To locate the strain along [100] under uniaxial stress giving a band gap of 0.441 eV (within 0.004 eV) for Si3Ge (C2/m), a series of PBE calculations was run in GPAW. The grid of settings comprised -0.75, 0, +0.75 and +1.5 % only.

A first calculation was made at 0 % and gave 0.517 eV.

The value was too high. To establish which way to proceed, a second run was carried out at +1.5 %, with the result 0.443 eV. This lay close enough to the target of 0.441 eV, and the search stopped after two runs.